### Matching a target density within a set of crystals that contain chromium

We searched 10 crystals that contain chromium for a density of 2.6 g/cm³ (within 0.2 g/cm³). The density of each candidate was computed in turn with PET-OMAD-S in UPET.

For guidance we list the known mean atomic mass of each candidate:

```
candidate   structure  mean atomic mass (u)
Cr2N            P-31m                  39.3
CrW3O12            Cm                  49.7
CaCrSe4      I4_1/amd                  68.0
CrMo2TeO12       I4mm                  35.2
CaCrO4       I4_1/amd                  26.0
Li6CrSiO8          Pm                  15.6
CrWO6          P4/mbm                  41.5
CaCrS4       I4_1/amd                  36.7
V2CrFe        Heusler                  52.4
CrSi            P2_13                  40.0
```

For crystals that contain chromium, earlier results indicate that the density is mostly higher where the mean atomic mass is higher. We rely on this when choosing candidates. For CrSi, the first candidate, we obtain 5.7 g/cm³. To bring the result down, we pick a crystal with a lower mean atomic mass, namely Li6CrSiO8 (15.6 u), and obtain 2.5 g/cm³. This meets the target of 2.6 g/cm³ within the tolerance, so the search ends with this crystal.